We searched 15 crystals of space group P3m1 for a lattice parameter a of 3.555 Å (within 0.050 Å). The lattice parameter a of each candidate was computed in turn with PET-OMAD-S+D3(BJ) in UPET. The mean atomic mass is already known for every candidate and is listed below.

| candidate | mean atomic mass (u) |
|---|---|
| MgZn5Te3Se3 | 80.91 |
| W4TeS7 | 90.62 |
| SiSeS | 46.37 |
| ScGaIn2N4 | 50.04 |
| W4TeSe7 | 117.98 |
| Cd4Hg2SeS5 | 90.84 |
| GaAl3N4 | 25.84 |
| Mo2TeSe2S | 84.92 |
| ZnCdSe2 | 83.93 |
| Zn2IN | 67.92 |
| InAlSb2 | 96.33 |
| SiGe4Sn3 | 84.34 |
| Si5SnC6 | 27.60 |
| Mg2HgTe2Se | 97.23 |
| Zn3CdO4 | 46.57 |

In earlier results for crystals of space group P3m1, candidates with a higher mean atomic mass mostly also had a larger lattice parameter a, so we let the mean atomic mass steer the search. For InAlSb2, the first candidate, we obtain 4.403 Å. The value lies above the target, so we move to ScGaIn2N4, whose lower mean atomic mass of 50.04 u should help. It gives 3.407 Å. This is too low, so we turn to a crystal with a higher mean atomic mass: Zn2IN, whose mean atomic mass is 67.92 u. It gives 3.559 Å. This is within the tolerance of the target value, so this crystal is the one we were looking for, found after three runs.